## Searching crystals that contain iron for a wanted degree of spin polarisation near the Fermi level

The task: find, among 12 crystals that contain iron, one with a degree of spin polarisation near the Fermi level of 37.8 %, to within 2.0 %. Each candidate is calculated separately with LDA in PySCF. Geometry: relaxed with PBEsol before the calculations shown here.

The mean atomic mass is already known for each candidate. The table lists it.

| candidate | structure | mean atomic mass (u) |
|---|---|---|
| FeO | P4_2/mmc | 35.92 |
| FeO | NiAs type | 35.92 |
| Zn2Fe3Au | P-3m1 | 82.54 |
| FeCo3 | Cu3Au type | 58.16 |
| FeNi | CsCl type | 57.27 |
| Fe2NiPt | Pmmm | 91.37 |
| Fe3Ge | Cu3Au type | 60.04 |
| Ba2MnFeO6 | P4/mmm | 48.14 |
| FeSbTe2S2 | P-6m2 | 82.82 |
| AlFe | CsCl type | 41.41 |
| BiFeO3 | R3c | 62.56 |
| FePt | P4/mmm | 125.46 |

Earlier results for crystals that contain iron show that a higher mean atomic mass mostly goes with a lower degree of spin polarisation near the Fermi level. This guides the choice.

The first candidate is FeO (P4_2/mmc). Its degree of spin polarisation near the Fermi level comes out at 70.3 %. Above the target. Next candidate: Zn2Fe3Au, with a higher mean atomic mass of 82.54 u. Result: 45.2 %. A straight line through the last two results reaches the target at a mean atomic mass near 96.28 u. The closest candidate still left is Fe2NiPt (91.37 u), which gives 45.1 %. The result is above the target. Next: a crystal with a higher mean atomic mass, namely FePt (125.46 u). Result: 36.5 %. The result is within the tolerance of the target. We have found the crystal.